Candidates come from a set of 14 films that contain fluorine, and PBE calculations in VASP give the electron affinity of each in turn until one reaches 3.32 eV, within 0.10 eV. The table below collects the mean nearest-neighbour distance of the candidates from earlier calculations.

| candidate | crystal structure | film | mean nearest-neighbour distance (Å) |
|---|---|---|---|
| LiF(110) | rock salt | 10.1 Å | 1.9589 |
| Mg3Br4F2(100) | I4/mmm | 15.7 Å | 2.2819 |
| RbF(001) | rock salt | 14.4 Å | 2.8401 |
| RbAsF6(11-20) | R-3 | 7.8 Å | 1.9280 |
| LiAgF2(110) | I-42d | 7.3 Å | 1.9163 |
| Na3Ag2F5(010) | Immm | 9.7 Å | 2.3843 |
| LuF3(11-20) | P-3m1 | 3.9 Å | 2.1296 |
| Rb2K3F5(001) | – | 14 Å, Rb at the surface | 2.7077 |
| NaYF4(11-20) | R-3m | 5.9 Å | 2.2013 |
| Rb2SnF6(10-10) | P-3m1 | 16.1 Å | 2.2227 |
| Si3F(111) | – | 10 Å, H-capped, F at the surface | 1.9952 |
| BaSrCl2F2(110) | Imma | 6.5 Å | 2.6340 |
| MgF2(001) | rutile | 6.2 Å | 1.9134 |
| CaF2(111) | fluorite | 12.7 Å | 2.3810 |

The search draws on earlier results for films that contain fluorine, which show that a larger mean nearest-neighbour distance mostly comes with a smaller electron affinity.

1. The first candidate is RbF(001), with an electron affinity of 0.81 eV.
2. This is too low, so the next candidate has a smaller mean nearest-neighbour distance: CaF2(111), at 2.3810 Å. It gives 1.42 eV.
3. Since the value is too low, the next choice is Si3F(111), with a smaller mean nearest-neighbour distance of 1.9952 Å. The calculation returns 5.75 eV.
4. We next calculate NaYF4(11-20), whose mean nearest-neighbour distance of 2.2013 Å lies nearest to the estimate of about 2.2117 Å from a straight line through the last two results. It gives 2.12 eV.
5. Joining the last two results by a straight line gives a mean nearest-neighbour distance of roughly 2.1332 Å. We take LuF3(11-20) (2.1296 Å), the nearest candidate left, and obtain 2.20 eV.

The search closes without a result after five runs. To reach 3.32 eV, the crystal needs mean nearest-neighbour distance between 1.9952 Å and 2.1296 Å, according to the results so far and the search rule. The untried candidates all fall outside that range. Of the computed crystals, LuF3(11-20) gives the closest value, 2.20 eV.